## Search for a target mean nearest-neighbour distance among crystals that contain strontium

Which of 10 crystals that contain strontium has a mean nearest-neighbour distance of 2.515 Å, within 0.020 Å? The mean nearest-neighbour distance is calculated for one candidate at a time with PET-MAD-S 1.6 in UPET.

The candidates, with their known mean atomic mass:

| candidate | mean atomic mass (u) |
|---|---|
| SrTaO3 (cubic perovskite) | 63.31 |
| BaSrHfSnO6 (P4_2/mmc) | 61.81 |
| Sr2Y2P2C (P-6m2) | 61.00 |
| BaSr4 (R-3m) | 97.56 |
| Sr2ZnP2 (I4/mmm) | 60.51 |
| SrZnCuGe2 (I-4m2) | 72.36 |
| SrLuAl4Ge4 (P2/m) | 66.10 |
| BaSrH4 (P4/mmm) | 38.16 |
| SrCaZrNbO6 (F-43m) | 40.78 |
| SrLi2Ta2Se7 (I4/mmm) | 84.68 |

The choice is guided by earlier results for crystals that contain strontium, in which the mean nearest-neighbour distance is mostly larger where the mean atomic mass is higher.

SrZnCuGe2 is taken first and gives 2.678 Å. To lower the result, SrLuAl4Ge4, with a lower mean atomic mass of 66.10 u, is calculated next: 2.622 Å. The last two results, joined by a straight line, point to a mean atomic mass near 54.14 u. Among those left, Sr2ZnP2 at 60.51 u is closest, and it gives 2.525 Å. It is thus the crystal sought, found after three runs.